Selecting among crystals that contain zinc by density

For 8 crystals that contain zinc, the density is calculated with LDA in CP2K 2026.2, candidate by candidate, until one reaches 4.964 g/cm³ within 0.030 g/cm³. The known mean atomic mass of the candidates is as follows.

```
candidate	mean atomic mass (u)
Zn2TeSe (Pmc2_1)	84.33
Zn2SiGeSe6 (R3)	70.53
Zn2SeS (R3m)	60.45
ZnSnPb3S5 (I4mm)	96.60
Zn6Te5Se (P-4m2)	92.44
MgZnO2 (Cm)	30.42
MgZnCd2Te4 (Cm)	103.11
ZnIn2Se4 (I-4)	87.27
```

Earlier results for crystals that contain zinc show that those with a higher mean atomic mass mostly have a higher density. The search uses this to choose the next candidate.

The search starts with MgZnO2, which gives 4.341 g/cm³. The result is too low, so the next candidate has a higher mean atomic mass: Zn2SeS, with 60.45 u. It gives 4.962 g/cm³. The result is close enough to the target, and the search stops at this crystal.